For FeCoNi2 (P4mm) I looked for the strain along [001] under uniaxial stress that gives a density of 8.63 g/cm³, accepting a deviation of up to 0.01 g/cm³. The calculations were done with PBE in VASP 6.6.1. Only the following settings can be run: -2, -1, 0, +1 and +2 %.

My first setting was 0 %, which gives 8.69 g/cm³.
The value so far is too high. Since stretching a crystal usually lowers its density, I moved to +1 %, which gave 8.66 g/cm³.
A straight line through the last two runs reaches the target at about +2.0 %. The nearest available setting is +2 %, which gives 8.63 g/cm³.
That is within tolerance, so I stopped there.